Sought: the pressure that gives FeNi3Si2 (P-3m1) a lattice parameter c of 4.8915 Å ± 0.0050 Å. Method: MACE-MPA-0. Program: MACE. Calculations are available only at 0, 3, 6 and 12 GPa.

The first run, at 0 GPa, gives 4.9969 Å. The result is too high. The next setting, 6 GPa, was taken on the side indicated by the fact that pressure usually shortens the lattice parameters. It gave 4.9408 Å.

A straight line through the last two results puts the target near 11.3 GPa. At 12 GPa, the nearest setting available, the value is 4.8947 Å. This satisfies the tolerance for the target value 4.8915 Å, and the search ends after three runs.